This search looks for the strain along [001] under uniaxial stress at which the volume per atom of Ba2ZrTiO6 (P4/mmm) equals 13.60 Å³, with a tolerance of 0.01 Å³. The calculations are done with PBEsol in the unnamed plane-wave code. No setting other than 0, +1, +2 and +3 % is available for a run.

A first calculation at +2 % yields 13.75 Å³.

The current result is too high, and stretching a crystal usually gives it more volume. This points to 0 % as the next setting. The run there gives 13.60 Å³.

With the target at 13.60 Å³, the result falls within the tolerance. The search therefore stops.